# Finding the thickness of a film with (001) faces at which ScN (rock salt) attains a chosen mean nearest-neighbour distance

The aim here is to find at which thickness of a film with (001) faces the mean nearest-neighbour distance of ScN (rock salt) comes to 2.1984 Å, within 0.0010 Å. I answer this with PET-OMAD-S calculations in UPET 0.3.1. Calculations can be carried out only at the following settings: 6.7, 11.2, 15.7 and 20.1 Å.

My first run used 6.7 Å and gave a value of 2.1807 Å. My first run, at an end of the range of settings, fell short of the target. With every remaining setting on one side of it, I continued with 11.2 Å and obtained 2.1869 Å. This step went the right way but fell short, so the next run used 20.1 Å. It gave 2.2057 Å. Since the results at 11.2 Å and 20.1 Å bracket the target, I chose 15.7 Å, which lies between them. It gave 2.1987 Å. The value at 15.7 Å, 2.1987 Å, satisfies the target. This required four runs altogether.